The task here is to find the pressure that brings the minimum direct gap of AlB7N8 (P-6m2) to 1.99 eV, with a tolerance of 0.03 eV. The answer comes from calculations with LDA using GPAW. These calculations start from structures that had been relaxed with PBE+D3(BJ), not with the method used for the values themselves. Calculations are available only at the following settings: 0, 1.5, 3 and 6 GPa.

A first run at 0 GPa yields 2.62 eV. Since the first run already sat at one end of the range of settings and its value was too high, the remaining candidates all lie on one side of it. Of these, 3 GPa comes next, and it gives 2.24 eV. A linear estimate from the last two runs puts the target at about 5.0 GPa. The nearest setting we can use is 6 GPa, and it gives 1.99 eV. The result lies within the tolerance, so no further runs are needed.

All the runs discussed so far appear in the table below, listed in the order they were done.

| pressure (GPa) | minimum direct gap (eV) |
|---|---|
| 0 | 2.62 |
| 3 | 2.24 |
| 6 | 1.99 |